Which of the barium-doped crystals that contain oxygen had the wanted substitution energy

To find which of 12 barium-doped crystals that contain oxygen reached a substitution energy of 4.177 eV, within 0.300 eV, candidates were calculated singly with PBEsol in the unnamed plane-wave code. Earlier calculations had already given the distance to the site's neighbours of each candidate, as listed below.

```
candidate  crystal structure                      defect  mean distance to neighbours (Å)
ZrO2                P4_2/nmc  Ba-doped, cell of 48 atoms                            2.555
La2O3                   Ia-3  Ba-doped, cell of 40 atoms                            2.633
SrNb3O6                  R3m  Ba-doped, cell of 70 atoms                            2.675
KNbO3                   Amm2  Ba-doped, cell of 30 atoms                            2.808
SrSiO3      cubic perovskite  Ba-doped, cell of 40 atoms                            2.636
K2NbSbO6                Pmm2  Ba-doped, cell of 40 atoms                            2.813
LaTaO4                Cmc2_1  Ba-doped, cell of 24 atoms                            2.775
SrMoO4                I4_1/a  Ba-doped, cell of 48 atoms                            2.675
KPd2O3                  R-3m  Ba-doped, cell of 48 atoms                            2.660
LaYO3                    R32  Ba-doped, cell of 30 atoms                            2.665
Y2O3                    Ia-3  Ba-doped, cell of 40 atoms                            2.554
MgO2                    Pa-3  Ba-doped, cell of 48 atoms                            2.529
```

Earlier results for barium-doped crystals that contain oxygen showed that those with a larger distance to the site's neighbours mostly had a lower substitution energy, and this guided the choice.

1. The calculation for Ba-doped Y2O3, the first candidate, gave 5.271 eV.
2. The value was too high, pointing to a larger distance to the site's neighbours. The next candidate, Ba-doped ZrO2 with 2.555 Å, gave 6.295 eV.
3. Contrary to the rule of thumb, Ba-doped ZrO2 took the value further from the target. The distance to the site's neighbours alone did not decide the outcome, and the search continued. Since the value was above the target, Ba-doped SrSiO3 was tried next, with a larger distance to the site's neighbours of 2.636 Å. The result was 1.243 eV.
4. The value was too low, pointing to a smaller distance to the site's neighbours. The next candidate, Ba-doped La2O3 with 2.633 Å, gave 4.155 eV.

With that result, the search had found its crystal after four runs.